**A wanted volume per atom and where to find it among crystals of space group R-3m**

Our task is to find, among 12 crystals of space group R-3m, a crystal with a volume per atom of 17.96 Å³, within 0.60 Å³. Each candidate is calculated in turn with WC, using SIESTA. For each candidate the mean atomic mass is already known, as the following table shows.

```
candidate  mean atomic mass (u)
GaCuO2                     41.3
ZrCdN2                     57.9
Sr2N                       63.1
TiCuO2                     35.9
ZrTaSi2                    82.1
ScAlN2                     25.0
CaHgO2                     68.2
ScInN2                     46.9
Na4HgP2                    50.6
MgGa2P2                    45.1
NiMoGe4                    74.2
ScGaN2                     35.7
```

Our choice is guided by earlier results for crystals of space group R-3m, in which a higher mean atomic mass mostly went along with a larger volume per atom. Our first choice is ZrCdN2, for which we obtain 12.77 Å³. Since the value is too low, the search turns to a higher mean atomic mass, choosing NiMoGe4 (74.2 u). It gives 16.58 Å³. A linear estimate from the last two results places the target near a mean atomic mass of 80.1 u. Among those left, ZrTaSi2 comes closest with 82.1 u, and the calculation gives 17.84 Å³. Since this is within the tolerance of the target, this crystal is the one we were looking for.